**Step by step: choosing the biaxial strain in the (001) plane for a wanted minimum optical phonon frequency in AlPO4 (I-4)**

The task was to find the biaxial strain in the (001) plane that brought the minimum optical phonon frequency of AlPO4 (I-4) to 134.0 cm⁻¹, within 0.7 cm⁻¹. Each run was an r2SCAN calculation done in VASP 6.6.1. We restricted ourselves to -2.25, -1.5, -0.75 and 0 %, because no calculations could be carried out at any other setting.

Our first run was at 0 %. It gave 123.7 cm⁻¹. We had started at one end of the range, and the result there was already too low. Because no setting lay further out on that side, the search could only continue in the other direction. The next run used -1.5 % and returned 134.3 cm⁻¹. The value lay within the tolerance, and the search was complete after two runs.